This entry follows a search through 11 crystals that contain titanium for a formation energy of -0.6070 eV/atom, within 0.1000 eV/atom. Each candidate is calculated in turn with PBEsol, using VASP. The table below gives the known mean atomic mass of each candidate.

| candidate | mean atomic mass (u) |
|---|---|
| TiMo (R-3m) | 72 |
| Ba2TiPbO6 (Pmm2) | 63 |
| Hf2TiMoO8 (P-42m) | 52 |
| Hf2TiSi6 (C222) | 64 |
| Zr3Hf2Ti3Si8 (Pmm2) | 62 |
| HfTi4N5 (C2/m) | 44 |
| Ti3Ag5 (P4/mmm) | 85 |
| La2TiMoN4 (P-6m2) | 60 |
| TiAl2Ag (I-4m2) | 52 |
| TiNb3CN3 (P4/mmm) | 48 |
| HfTi2Nb3C6 (C2/m) | 52 |

Among crystals that contain titanium, a higher mean atomic mass has mostly gone with a higher formation energy in earlier results, and the search uses that as a guide.

First up is HfTi2Nb3C6. Its formation energy comes out at -0.8132 eV/atom.

That is too low, so next comes a crystal with a higher mean atomic mass: La2TiMoN4, at 60 u. It gives -1.1838 eV/atom.

La2TiMoN4 didn't behave as the rule of thumb suggests, and the result drifted from the target. Other factors besides the mean atomic mass matter here, and we keep going. Since that is too low, we pick Hf2TiSi6, whose mean atomic mass is higher at 64 u. Its result is -0.5995 eV/atom.

That matches the target of -0.6070 eV/atom, so the search ends here.